We want to find, among 12 crystals of the WC type, one whose minimum optical phonon frequency is 511.76 cm⁻¹ to within 10.00 cm⁻¹. Each candidate is calculated in turn with optB88-vdW in CP2K 2026.2. The following table gives the mean nearest-neighbour distance of the candidates, as found in earlier calculations.

| candidate | mean nearest-neighbour distance (Å) |
|---|---|
| TaN | 2.231 |
| NbC | 2.287 |
| NbP | 2.560 |
| HfS | 2.614 |
| NbAs | 2.654 |
| MoN | 2.197 |
| ZrS | 2.654 |
| VN | 2.067 |
| TaAs | 2.640 |
| TiS | 2.489 |
| AlCu | 2.603 |
| NbN | 2.246 |

In earlier results for crystals of the WC type, the mean nearest-neighbour distance and the minimum optical phonon frequency mostly move in opposite directions, those with a larger mean nearest-neighbour distance having a lower minimum optical phonon frequency. We follow this trend in choosing.

1. We begin with TaAs, which gives 231.65 cm⁻¹.
2. Since the result is too low, we move to TaN, whose mean nearest-neighbour distance of 2.231 Å is smaller. Its result is 510.79 cm⁻¹.

This is the crystal we wanted, and the search ended after two runs.